## Maximum zone-centre phonon frequency without LO shift of crystals of space group P-6m2: locating a target value

Problem: which of 10 crystals of space group P-6m2 has a maximum zone-centre phonon frequency without LO shift of 173.30 cm⁻¹, within 20.00 cm⁻¹? The maximum zone-centre phonon frequency without LO shift is calculated with PET-OMAD-S in UPET, one candidate at a time. Previous calculations provide the bulk modulus of all candidates. They are collected in the following table.

| candidate | bulk modulus (GPa) |
|---|---|
| VWC2 | 276.03 |
| TaNb2C3 | 263.55 |
| Na2ZrWS4 | 67.88 |
| GaIr2Bi | 147.52 |
| La2AgPtGe2 | 78.57 |
| TiTaAg2 | 137.30 |
| HfAlWC | 169.97 |
| Mo2AsP | 200.60 |
| ZrTaCu2 | 133.54 |
| Pd2TeSe | 119.07 |

In earlier results for crystals of space group P-6m2, the bulk modulus and the maximum zone-centre phonon frequency without LO shift mostly rise together: a higher bulk modulus, a higher maximum zone-centre phonon frequency without LO shift. This trend guides the search among the candidates.

Mo2AsP is calculated first and gives 416.24 cm⁻¹. Too high. Next is a crystal with a lower bulk modulus, namely ZrTaCu2 (133.54 GPa), which gives 211.65 cm⁻¹. The linear estimate from the last two results is a bulk modulus of about 120.97 GPa. The closest remaining candidate is Pd2TeSe, at 119.07 GPa, which gives 189.76 cm⁻¹. This crystal meets the target 173.30 cm⁻¹ within the tolerance, so it is the one sought. The search ends after three runs.